Notes on pressure and the target lattice parameter a of La2HfPbO6 (R-3)

Target: a lattice parameter a of 6.1610 Å for La2HfPbO6 (R-3), within 0.0050 Å. To get there, the pressure is changed and each run is calculated in VASP 6.6.1 with PBE. We can set up runs at 0, 2, 4 and 8 GPa and at no other setting.

Run 1, at 2 GPa, yields 6.1762 Å. So far the value is too high. Known from physics: pressure usually shortens the lattice parameters. Next run uses 4 GPa and gives 6.1506 Å. No setting meets the tolerance. The target of 6.1610 Å lies between the results of 2 GPa and 4 GPa, which are neighbours, but neither is close enough. Closest is 4 GPa, at 6.1506 Å. A straight line between the two results reaches the target at about 3.2 GPa.